The aim was a mean nearest-neighbour distance of 2.6113 Å for NbMoTeSe3 (P3m1), to within 0.0010 Å, by adjusting the biaxial strain in the (0001) plane. The calculations used r2SCAN+D3(BJ) in VASP 6.6.1. Please keep in mind that only -1, 0, +1 and +2 % can be computed. Intermediate settings are not accessible.

At 0 %, the calculation gives 2.5962 Å. Because stretching a crystal usually moves its atoms apart, and the current value is too low, the appropriate next step is +2 %. The run there gives 2.6117 Å. The search ends here, with 2.6117 Å at +2 %, after two runs. An interpolation between the runs places 2.6113 Å itself near +1.95 %.